Target: a mean nearest-neighbour distance of 2.565 Å (tolerance 0.001 Å) for ZnCd2Hg3Te3S3 (Cm), adjusted through the biaxial strain in the (001) plane. Method: PET-OMat-S, UPET. Calculations are available only at -1, -0.5, 0, +0.5 and +1 %.

A first run was made at 0 %. It gives 2.570 Å.

Because stretching a crystal usually moves its atoms apart and the present value is too high, setting -0.5 % was taken next. It gave 2.566 Å.

The deviation from the target of 2.565 Å is within the tolerance, and the search ends after two runs.